Among 10 crystals that contain germanium, the search looks for one with a band gap of 2.743 eV (within 0.100 eV). Each candidate is calculated separately with PBE+D3(BJ) in GPAW. All crystal structures in this set come from an earlier relaxation with r2SCAN.

The search uses the mean atomic mass of each candidate, already known and given in this table.

```
candidate,mean atomic mass (u)
Ge3SnPb3C (Amm2),121
GeSe2O6 (P2_1/c),36
SiGeS4 (I-4),38
Si3Ge3SnC (Amm2),54
Ge3Sn3N8 (C2),49
SiGeS2O2 (C2),33
MgZn2Si2GeP6 (Cm),39
SiGeP2O (P2_1),36
Si2GeSn (R3m),62
Si2Ge3SnPbC (Pm),76
```

Among crystals that contain germanium, earlier results suggest that the band gap mostly falls as the mean atomic mass rises. The search uses this to choose the next candidate.

1. For the first candidate, Si2GeSn, the calculation gives 0.000 eV.
2. That is below the target. The next candidate therefore has a lower mean atomic mass: SiGeS2O2, at 33 u, which gives 2.706 eV.

This crystal fits the search, and no further candidates are needed.